Exercise: choosing from crystals of space group Pmma by density

Using PBE in VASP 6.6.1, we calculated the density of one candidate at a time, looking among 15 crystals of space group Pmma for a value of 10.3 g/cm³ within 0.3 g/cm³. For every candidate, the mean atomic mass had been known beforehand. The table below gave it.

```
candidate  mean atomic mass (u)
SmH3                      38.35
TiPt                     121.47
CoSi                      43.51
LiMo2                     66.28
Bi                       208.98
BAs                       42.87
ScRe                     115.58
CdSe                      95.69
PTe                       79.29
ScTa                     112.95
KBr                       59.50
Nb2PdSe4                  86.87
BeH2                       3.68
BP                        20.89
InP                       72.90
```

Earlier data on crystals of space group Pmma showed a higher mean atomic mass mostly paired with a higher density. The next candidate was chosen with this in mind.

A first run was made for CoSi, giving 6.7 g/cm³. The last value fell short of the target, so CdSe, with its higher mean atomic mass of 95.69 u, was calculated next, giving 5.1 g/cm³. The rule of thumb failed for CdSe, whose result moved away from the target. Since mean atomic mass evidently did not settle the matter alone, we carried on. Since the value was below the target, the search moved to a higher mean atomic mass with Bi, at 208.98 u, which gave 10.2 g/cm³. The value was close enough to 10.3 g/cm³, and the search stopped with this crystal.